### Searching among crystals that contain phosphorus for a wanted volume per atom

Here we search 11 crystals that contain phosphorus for one with a volume per atom of 28.1 Å³, with a tolerance of 0.5 Å³. Each step is an optB88-vdW calculation in CP2K for a single candidate. For every candidate, the mean atomic mass is already known. The table lists it.

```
candidate    structure  mean atomic mass (u)
Sc2AlP3          P-6m2                  35.0
GaIn2AsP2           Cm                  72.7
AlGa3As2P2          Pm                  56.0
Li2CuP        P6_3/mmc                  27.1
In2SbP            P3m1                  95.6
Cu3P         ReO3 type                  55.4
Ga4As3P          P-43m                  66.8
Ga5As2PN2           Cm                  55.7
LiAg2PS4         I-42m                  47.7
Al5GaInAs6P         Cm                  57.1
In7Sb2P5           R3m                  85.9
```

When we look at earlier results for crystals that contain phosphorus, a higher mean atomic mass tends to go with a larger volume per atom. That gives us a sensible way to choose.

1. Starting with Sc2AlP3, we get a volume per atom of 18.4 Å³.
2. Too low. The next candidate should have a higher mean atomic mass, so we take GaIn2AsP2, at 72.7 u, and get 25.7 Å³.
3. A linear estimate from the last two results suggests a mean atomic mass of about 85.1 u. Among the crystals still left, In7Sb2P5 is nearest, at 85.9 u. Its result is 29.5 Å³.

The search is now finished, and it has not found the crystal we were after. From the rule behind the search and the values computed so far, the mean atomic mass should fall between 72.7 u and 85.9 u. Checking the remaining candidates shows that none of them is in this range. The nearest result came from In7Sb2P5, at 29.5 Å³.